# Looking for the right density among crystals of space group P6_3/mmc

Which of 13 crystals of space group P6_3/mmc has a density of 8.1 g/cm³, within 0.6 g/cm³? Calculations with BLYP in VASP 6.6.1, one candidate at a time, can find out. The mean atomic mass of every candidate is already known and is listed below.

```
candidate  mean atomic mass (u)
Sc                         45.0
Hf                        178.5
Re2C                      128.1
RbNiCl3                    50.1
Ag                        107.9
Ti                         47.9
Pd                        106.4
Ni                         58.7
Nb                         92.9
Ba                        137.3
Pt                        195.1
Mg                         24.3
Pb                        207.2
```

Guided by earlier results for crystals of space group P6_3/mmc, the search relies on the finding that those with a higher mean atomic mass mostly show a higher density. The first candidate is Hf, and its density comes out as 12.7 g/cm³. Since the value is above the target, Re2C follows, its mean atomic mass of 128.1 u being lower. It returns 17.4 g/cm³. The result for Re2C moved away from the target, against the rule of thumb, so mean atomic mass is not all that counts. The search goes on. Since the value is above the target, Mg follows, its mean atomic mass of 24.3 u being lower. It returns 1.7 g/cm³. Going by a straight line through the last two results, the target should sit at a mean atomic mass of about 66.6 u. Next comes Ni (58.7 u), giving 8.5 g/cm³. This is the crystal the search was looking for, found after four runs.